## Which of the crystals that contain oxygen has the wanted mean nearest-neighbour distance

Among 13 crystals that contain oxygen, I searched for one with a mean nearest-neighbour distance of 1.642 Å, to within 0.030 Å, calculating candidates one by one with SevenNet-l3i5 in SevenNet 0.13.0. I already have the mean atomic mass for all candidates, as follows.

```
candidate     structure  mean atomic mass (u)
Sc6In2O           Fm-3m                  57.3
Ga2Si2O7           C2/m                  28.0
Li4AlGa2InO8         C2                  27.3
Ce2LuScO6          P3m1                  59.6
SiO2             C222_1                  20.0
Li2NbVO6            R-3                  25.4
NaLaZr2O6          Imm2                  44.0
Ba2SnO4          I4/mmm                  65.3
Si2GeSnO8          P2/m                  31.3
SiO2               Ama2                  20.0
ScTaO4             Pnc2                  48.3
Bi2SeCl2O         P-4m2                  97.3
Mg3Zn4O7            R3m                  31.9
```

The choice is guided by earlier results for crystals that contain oxygen, where a higher mean atomic mass has mostly come with a larger mean nearest-neighbour distance. The first candidate is Si2GeSnO8, and its mean nearest-neighbour distance comes out as 1.832 Å. To bring the value down I go to a lower mean atomic mass: SiO2 (C222_1) at 20.0 u gives 1.620 Å. So this is the one, found after two runs.